This entry searches for the biaxial strain in its plane at which the minimum direct gap of MoTe2 (single layer) is 0.951 eV, allowing 0.020 eV. PBEsol calculations in GPAW supply the values. The calculations can be set up at 0, +1.2, +2.4 and +3.6 %, and at no other settings.

At +1.2 % the result is 1.101 eV. That is too high. With one run it is not yet clear which way to go, so a second run is made at +3.6 %. It gives 0.919 eV. The target lies between the results at +1.2 % and +3.6 %, so the next run is at +2.4 %, between them. It gives 1.006 eV. The target of 0.951 eV sits between the results for +2.4 % and +3.6 %, two neighbouring settings, and neither result is close enough. So the search stops here without a match. The closest run is +3.6 %, which gives 0.919 eV. A straight line between the two results would cross the target at about +3.2 %.